Which share of As replaced by P gives Ga2In2Sb3As (Cm) the wanted density

The target was a density of 5.525 g/cm³ for Ga2In2Sb3As (Cm), within 0.010 g/cm³, reached by varying the share of As replaced by P. The calculations used PBEsol in the unnamed code. Runs were possible only at 0, 33.3, 66.7 and 100 %.

A first calculation at 33.3 % returned 5.559 g/cm³.

Since the result was too high and the direction was not yet known, a run at 100 % was added. It returned 5.450 g/cm³.

A straight line through the last two runs reached the target at about 54 %. The nearest available setting, 66.7 %, gave 5.505 g/cm³.

Between 33.3 % and 66.7 %, adjacent among the available settings, the result passed through 5.525 g/cm³. Neither run was within the tolerance, however. The best was 66.7 % (5.505 g/cm³). Linear interpolation placed the target at roughly 54 %.